Among 12 crystals of space group R-3c that contain oxygen, one with a band gap of 6.9 eV within 0.2 eV is sought. PBE0@PBE calculations in GPAW 26.7.0, one candidate at a time. Prior structure relaxation: PBEsol.

The candidates with their known mean atomic mass:

```
candidate,mean atomic mass (u)
Y2O3,45
Ga2O3,37
LiNO3,14
Al2O3,20
GaBO3,26
YAlO3,33
In2O3,56
InBO3,35
Rh2O3,51
Cs6Cl4O,87
HfHgO3,85
TaAgO3,67
```

For crystals of space group R-3c that contain oxygen, earlier results link a higher mean atomic mass mostly to a smaller band gap. The choice of candidates follows this.

Starting with HfHgO3: band gap 3.6 eV.

Since the target is undershot, the next candidate is Y2O3, whose mean atomic mass is lower at 45 u, and it returns 6.9 eV.

Done after two runs: Y2O3 reaches 6.9 eV.